In8Sb7As (Fmm2): finding the share of In replaced by Al that gives the wanted lattice parameter b

We look for the share of In replaced by Al at which the lattice parameter b of In8Sb7As (Fmm2) reaches 17.347 Å, within 0.050 Å, and answer this with PET-OMAD-S calculations in UPET. At present the workflow accepts just the settings 0, 25, 50, 87.5 and 100 %.

At 100 %, the first calculation yields 17.238 Å. Because the first run starts at the end of the available range and falls short of the target, the search continues only on the remaining side. Setting 50 % follows and yields 17.750 Å. Drawing a straight line through the last two results, we expect the target at about 89 %. The closest setting we can use is 87.5 %, which gives 17.354 Å. The value is close enough to 17.347 Å, so no further runs follow.